# Finding the biaxial strain in the (001) plane that gives ZrO2 (rutile) a chosen minimum optical phonon frequency

Calculations with PBEsol in VASP seek the biaxial strain in the (001) plane at which the minimum optical phonon frequency of ZrO2 (rutile) equals 105.1 cm⁻¹, within 1.0 cm⁻¹. The possible settings are -1, -0.5, 0, +0.5 and +1 %. Values between them were not calculated.

At 0 %, the first result is 114.6 cm⁻¹.

The result is too high. A second run at -0.5 % shows the direction. It gives 104.8 cm⁻¹.

This is close enough to the target. The search took two runs in all.